# Finding the biaxial strain in its plane at which W2MoS6 (single layer) has a desired band gap

To establish the biaxial strain in its plane at which the band gap of W2MoS6 (single layer) equaled 1.956 eV to within 0.020 eV, a series of GFN1-xTB calculations was run in tblite 0.8.0. Only the settings -1, -0.5, 0, +0.5 and +1 % were available for the calculations.

A first calculation was performed at 0 % and yielded 1.841 eV. The value so far was too low, so a second calculation was performed at −1 % to determine the direction. This gave 2.020 eV. A linear estimate from the last two runs placed the target near −0.64 %. The run at −0.5 %, the closest available setting, yielded 1.943 eV. The target of 1.956 eV was thus met within the tolerance, and no further runs were made.

Each run reported above appears in the table below, listed in the order in which it was made.

<table>
<tr><th>strain (%)</th><th>band gap (eV)</th></tr>
<tr><td>0</td><td>1.841</td></tr>
<tr><td>−1</td><td>2.020</td></tr>
<tr><td>−0.5</td><td>1.943</td></tr>
</table>